The aim is to find, among 11 crystals of space group Pmmm that contain silver, one with a bulk modulus of 104 GPa, within 4 GPa. Candidates are calculated one after the other with MACE-MPA-0 in MACE. Earlier calculations give the formation energy of each candidate:

```
candidate   formation energy (eV/atom)
CoAgPtRu                          0.37
Rb3K3Ag2O2                       -0.60
Ga2Co3Ag3                         0.15
Fe2Co3Ag3                         0.38
Al7Ag                             0.00
CoAgRu2                           0.49
Al6Cu5Ag                         -0.13
AlCuAgPt                         -0.38
CoCu2Ag                           0.22
Ga2Ni3Ag3                        -0.02
Ga2Fe3Ag3                         0.14
```

Previous results on crystals of space group Pmmm that contain silver indicate that the bulk modulus is mostly higher when the formation energy is higher. This trend directs the search.

The calculation for Ga2Ni3Ag3 comes first and yields 116 GPa. The value is too high. The candidate Al6Cu5Ag has a lower formation energy, -0.13 eV/atom, and its result is 107 GPa. This matches 104 GPa within the tolerance. The search ends here.